We search 15 crystals that contain selenium for one with a density of 6.57 g/cm³ within 0.10 g/cm³, calculating density with PBEsol in VASP for one candidate at a time.

The mean atomic mass of each candidate is known beforehand and listed below.

```
candidate    structure  mean atomic mass (u)
SiSe2             Ibam                 62.01
ZnSe            P4/nmm                 72.18
As2Se             Ima2                 76.27
LiBiSe2           R-3m                 93.47
Mg2GeSe3         P-3m1                 59.69
As2Se         I4_1/amd                 76.27
EuSe         rock salt                115.47
MgSc2Se4        spinel                 61.44
CdSe2             R-3m                 90.12
LiTaSe2          P-3m1                 86.46
In2Se3             P-1                 93.31
YSe          rock salt                 83.94
Mg3SnSe4            P1                 63.44
MgSe       zinc blende                 51.64
NaScSe2           C2/m                 56.47
```

The selection is guided by earlier results for crystals that contain selenium: in these, mean atomic mass and density mostly increase together.

For NaScSe2, the first candidate, the calculated density is 4.17 g/cm³. The last value lies below the target. Moving to a higher mean atomic mass, CdSe2 (90.12 u) is calculated, and 6.60 g/cm³ is obtained. With this result, the crystal matching the target of 6.57 g/cm³ is found.